A target change in volume per atom and where to find it among gallium-doped crystals that contain germanium

Here 8 gallium-doped crystals that contain germanium are checked one at a time for a change in volume per atom of 0.625 %, to within 0.020 %, using SevenNet-l3i5 in SevenNet.

Here is the distance to the site's neighbours of each candidate, from earlier calculations.

| candidate | crystal structure | defect | mean distance to neighbours (Å) |
|---|---|---|---|
| Si3Ge | P3m1 | Ga-doped, cell of 36 atoms | 2.4289 |
| Si3Ge4Sn | P-43m | Ga-doped, cell of 32 atoms | 2.4956 |
| Mg2GeSnO6 | R3 | Ga-doped, cell of 40 atoms | 2.0394 |
| Si3Ge2 | C2/m | Ga-doped, cell of 30 atoms | 2.4499 |
| HfGeO4 | P6_3mc | Ga-doped, cell of 36 atoms | 1.8398 |
| Ge2SiN4 | I-42d | Ga-doped, cell of 28 atoms | 1.9335 |
| Si3Ge7 | R3m | Ga-doped, cell of 30 atoms | 2.4770 |
| Si2Ge3Sn | Cm | Ga-doped, cell of 36 atoms | 2.5130 |

The choice is guided by earlier results for gallium-doped crystals that contain germanium. There, crystals with a larger distance to the site's neighbours mostly had a smaller change in volume per atom. Candidate one is Ga-doped Ge2SiN4, which gives 0.900 %. The last result sits above the target. Next comes Ga-doped Mg2GeSnO6, with its larger distance to the site's neighbours of 2.0394 Å, and it gives 0.769 %. The result is too high. We move to Ga-doped Si3Ge, whose distance to the site's neighbours is larger at 2.4289 Å, and get 0.313 %. The search stops here without a match. Going by the results so far and the rule behind the search, the crystal we want should have a distance to the site's neighbours between 2.0394 Å and 2.4289 Å, but none of the untried candidates falls in that range. The closest result was for Ga-doped Mg2GeSnO6, at 0.769 %.